### Finding the right strain along [0001] under uniaxial stress for a chosen minimum optical phonon frequency in NbB2 (P6/mmm)

Calculations with MACE-MPA-0, run in MACE, are used here to find the strain along [0001] under uniaxial stress that brings the minimum optical phonon frequency of NbB2 (P6/mmm) to 352.04 cm⁻¹ within 0.50 cm⁻¹. The search is confined to -1, -0.5, 0, +0.5 and +1 %, as these are the only settings at which runs can be made.

The first run, at +1 %, gives 349.16 cm⁻¹. With the first run at a limit of the range and its value too low, the remaining candidates all lie on one side. Trying 0 % next gives 354.44 cm⁻¹.

By a linear estimate from the last two runs, the target lies near +0.45 %. The run at +0.5 %, the nearest setting available, gives 351.76 cm⁻¹. That is within the tolerance, so the search ends after three runs.